# Finding the biaxial strain in the (0001) plane that gives WMoSe2S2 (P-6m2) the wanted volume per atom

So here's the problem: for WMoSe2S2 (P-6m2), what biaxial strain in the (0001) plane gives a volume per atom of 16.72 Å³, to within 0.06 Å³? We'll work it out with PET-OMAD-S+D3(BJ) calculations in UPET 0.3.1. We can only run the calculation at a fixed set of settings, namely -4.5, -3, -1.5 and 0 %.

We start at 0 % and get 17.56 Å³. The current value is too high. It is known that stretching a crystal usually gives it more volume. Following that, the next setting is −1.5 %, with a result of 17.16 Å³. If we draw a straight line through the last two runs, it reaches the target at about −3.2 %. The nearest setting we can use is −3 %, and that gives 16.76 Å³. This is close enough to the target of 16.72 Å³, and we can stop.